Which of these 9 crystals that contain aluminium has a minimum direct gap of 0.5 eV, give or take 0.1 eV? We go through them one by one, computing the minimum direct gap with LDA in CP2K. The crystal structures were relaxed beforehand with PBE, and these calculations start from those structures. To guide the choice, this is the mean atomic mass of every candidate, already known:

```
candidate         mean atomic mass (u)
AlGa2In3N6 (Cm)                  49.58
YSc2AlIn2N6 (Cm)                 43.29
Al4GaAsP4 (Cm)                   37.65
AlGaInN3 (Cm)                    42.26
ScAl3In4N8 (Cm)                  43.58
GaAlN2 (Pmn2_1)                  31.18
CdAl2O4 (spinel)                 32.91
Al5SbAs3P (R3m)                  51.24
KAlO2 (Fd-3m)                    24.52
```

What guides the choice is a trend in earlier results for crystals that contain aluminium: where the mean atomic mass is higher, the minimum direct gap is mostly smaller. We start with GaAlN2, and its minimum direct gap comes out as 2.7 eV. The result is too high, so a crystal with a higher mean atomic mass comes next: Al5SbAs3P, with a mean atomic mass of 51.24 u. It gives 0.5 eV. With that result, close to 0.5 eV, this crystal is the one the search was looking for.